Picking one of the crystals of space group C2 by its maximum zone-centre phonon frequency without LO shift

Which of these 12 crystals of space group C2 has a maximum zone-centre phonon frequency without LO shift of 412 cm⁻¹, within 20 cm⁻¹? To find out, I calculate the maximum zone-centre phonon frequency without LO shift for one candidate at a time with PET-MAD-S 1.6 in UPET 0.3.1. From earlier calculations, the bulk modulus of each candidate is already known. Here they are:

```
candidate   bulk modulus (GPa)
Y4N3F3                   102.6
Si8Ge7C                   88.9
Si5Sn7                    54.2
In2AsP                    60.0
Al5Sb2AsN2                89.1
TiWBi2O8                 111.8
B5As2P3                  154.6
Mg10InTl                  40.3
Si5Ge6Sn                  73.4
Si2Ge3PbN8               201.9
Mg10AlTl                  39.9
Mg10GaTl                  37.4
```

In earlier results for crystals of space group C2, the ones with a higher bulk modulus were mostly also the ones with a higher maximum zone-centre phonon frequency without LO shift, and that guided the order of the search.

I started with B5As2P3, which gave 772 cm⁻¹. The value is too high, so the next choice was Si5Ge6Sn, whose bulk modulus is lower at 73.4 GPa. It came out at 401 cm⁻¹. With 401 cm⁻¹, Si5Ge6Sn meets the target of 412 cm⁻¹. In all, this took two runs.